## Matching a wanted Debye temperature among crystals that contain niobium

One by one, 10 crystals that contain niobium can be calculated with PET-OMat-S in UPET. The question is which of them has a Debye temperature of 399.44 K, within 10.00 K. Earlier calculations give the volume per atom of each candidate, as listed below.

| candidate | structure | volume per atom (Å³) |
|---|---|---|
| NbCrN2 | P3m1 | 12.037 |
| Nb2WCN2 | Amm2 | 10.962 |
| Nb3V3CoRh | R3 | 15.046 |
| Zr2HfNbW4Si8 | Pm | 15.594 |
| Nb3CN | R3m | 12.994 |
| HfNbW2Si4 | Pmm2 | 16.070 |
| Zr4NbN5 | Immm | 11.898 |
| Ta5Nb3C2N2 | Pm | 13.881 |
| Nb6C5N | P-31m | 11.301 |
| Ti3Nb3SiGe2 | P-62m | 16.403 |

Among crystals that contain niobium, a larger volume per atom has mostly gone with a lower Debye temperature in earlier results, and the search uses this to pick candidates. We begin with Zr4NbN5. Its Debye temperature comes out as 585.82 K. The result is too high. Aiming lower, we pick a candidate with a larger volume per atom, namely Nb3V3CoRh with 15.046 Å³, and obtain 427.83 K. A straight line through the last two results puts the target at a volume per atom of about 15.612 Å³. Of the crystals left, Zr2HfNbW4Si8 comes nearest, at 15.594 Å³, and gives 409.22 K. That is close enough to the target to end the search, after three runs, with this crystal.